## Sc2Ti2O7 (C2/m): setting the band gap by strain along [100] under uniaxial stress

The question is which strain along [100] under uniaxial stress brings the band gap of Sc2Ti2O7 (C2/m) to 3.62 eV, within 0.01 eV. Calculations with PBEsol in VASP answer it. Runs are possible only at -0.75, 0, +0.75 and +1.5 %.

First setting: 0 %. Result: 3.65 eV. Too high. A probe at −0.75 % is needed to find the direction. It yields 3.62 eV. The result lies within the tolerance. No further runs are needed.